The goal is to find the thickness of a film with (010) faces at which the ionisation energy for ScInN2 (Cm) comes to 4.535 eV, within 0.010 eV. I ran r2SCAN+D3(BJ)-ATM calculations in the unnamed code at several settings. The atomic positions and cells were relaxed with PBEsol first, and the calculations here were run on those structures. We can only run at 3.5, 5.3, 7.1 and 8.9 Å, which means the closest match among those is the best we can report.

At 3.5 Å, the first calculation comes out at 4.418 eV.

Since the first run used an extreme setting and its value was too low, the search can only move one way from there. The next run, with 7.1 Å, gave 4.623 eV.

With the target bracketed by 3.5 Å and 7.1 Å, the next setting is 5.3 Å, between them. That gives 4.532 eV.

That sits within the tolerance of the target, so no further runs are needed. Total: three runs.